Identifying a candidate with the required band gap among crystals of space group Pm that contain sulfur

This section searches 14 crystals of space group Pm that contain sulfur for one with a band gap of 0.583 eV within 0.100 eV. Each candidate's band gap is calculated in turn with PBEsol, using GPAW 26.7.0.

The candidates, with their previously known mean atomic masses, are these:

| candidate | mean atomic mass (u) |
|---|---|
| In4TeSeS2 | 91 |
| LiAuH2S2 | 45 |
| BaCdC2S2N2Cl2 | 44 |
| Zn3HgSeS3 | 71 |
| La8SeS7O4 | 74 |
| Pb2SeSO6 | 62 |
| Mg4Se3S | 46 |
| Al4TeSeS2 | 47 |
| ZnCd3S4 | 66 |
| ZnHg3TeSe2S | 123 |
| Ga4TeSeS2 | 69 |
| Sn2Pb2TeSeS2 | 115 |
| Lu2CuAgS4 | 81 |
| Zr2Sn2Te3SeS4 | 84 |

The choice is guided by earlier results for crystals of space group Pm that contain sulfur, in which a higher mean atomic mass usually accompanies a smaller band gap.

BaCdC2S2N2Cl2 is taken first, and its band gap is 2.469 eV.

With the value above the target, a candidate with a higher mean atomic mass is needed, and In4TeSeS2 (91 u) gives 0.473 eV.

A straight line through the two most recent results gives an estimated mean atomic mass of 88 u for the target. Zr2Sn2Te3SeS4, whose mean atomic mass of 84 u is the nearest available, gives 0.000 eV.

With Zr2Sn2Te3SeS4 the value drifted away from the target instead of approaching it. This indicates that the mean atomic mass is not the whole story, and the search continues. With the value below the target, a candidate with a lower mean atomic mass is needed, and Zn3HgSeS3 (71 u) gives 0.630 eV.

With this the search is complete after four runs: this is the crystal required.